## Screening crystals of space group C2 for a target minimum direct gap

This memo covers a search through 13 crystals of space group C2 for a minimum direct gap of 2.256 eV, with a tolerance of 0.100 eV. I run PBEsol calculations in VASP 6.6.1 on one candidate at a time. The table below lists the mean nearest-neighbour distance of each candidate from earlier calculations.

```
candidate    mean nearest-neighbour distance (Å)
Hf3Si3N8                                  1.7983
HfSiGe2O8                                 1.7107
YAlSi2O7                                  1.7050
CaZn2O3                                   2.0113
CdHg2Te3                                  2.7442
CsRbZrI3Br3                               2.9200
AlGaP2S8                                  2.0858
Al3GaCd2S8                                2.3008
YSc2Ga3N6                                 2.1254
Ga2Cu2TeS3                                2.3167
Li4YSbO6                                  2.0432
TiO2                                      1.8106
Cs2BiSbO4                                 2.2678
```

Earlier results for crystals of space group C2 show that those with a larger mean nearest-neighbour distance mostly have a smaller minimum direct gap. This relation guides the choice among the candidates.

For CdHg2Te3, the first candidate, I get 0.589 eV. That is too low, so the next candidate should have a smaller mean nearest-neighbour distance. I chose Cs2BiSbO4, whose mean nearest-neighbour distance is 2.2678 Å. It gives 2.242 eV. The result meets the target value 2.256 eV, so this is the crystal I was looking for.